Task: find the biaxial strain in the (110) plane at which the density of CdAu (CsCl type) reaches 14.02 g/cm³, within 0.01 g/cm³. Each trial is a PET-OMAD-S calculation in UPET. Keep in mind that calculations are possible at -0.5, 0, +0.5 and +1 % only.

We start at 0 % and obtain 14.08 g/cm³. So far the result is too high, and it is known that stretching a crystal usually lowers its density. The search therefore continues with +0.5 % and obtains 14.02 g/cm³. This result lies within the tolerance, and the search ends here.